Using VASP and PBEsol, a series of runs was performed on TiGe2O6 (C2) to locate the strain along [001] under uniaxial stress at which its transverse strain equals 0.3 % within 0.1 %. Runs can be carried out at -3, -1.5, +1.5 and +3 % and at no other settings.

The first run, at +3 %, gives -0.4 %. The result up to this point is too low. Given that a crystal that is stretched in one direction usually shrinks across it, the setting +1.5 % is taken next, and it gives -0.2 %. The previous step approached the target without reaching it. A run further along, at -1.5 %, gives 0.3 %. The result is within the tolerance, so no further runs are needed. The search required three runs in total.